We determine at what strain along [0001] under uniaxial stress the band gap of YAl3O6 (R3) comes to 5.08 eV within a tolerance of 0.02 eV. The calculations are carried out with PBE in Quantum ESPRESSO 7.5. Before these calculations, the crystal structures had been relaxed with LDA. The setup permits computations at -3.6, -2.4, -1.2 and 0 %, and no further settings are included in the series.

The search opens with a run at 0 %, which gives 5.31 eV. The extreme setting used in the first run produced a value that was too high, which leaves only one side of the range open. The run with -1.2 % follows and gives 5.20 eV. From a straight line through the last two points, the target should lie at about -2.5 %. The closest setting that can be used is -2.4 %, which yields 5.08 eV. This lies within the tolerance around the target of 5.08 eV, so the search ends here after three runs.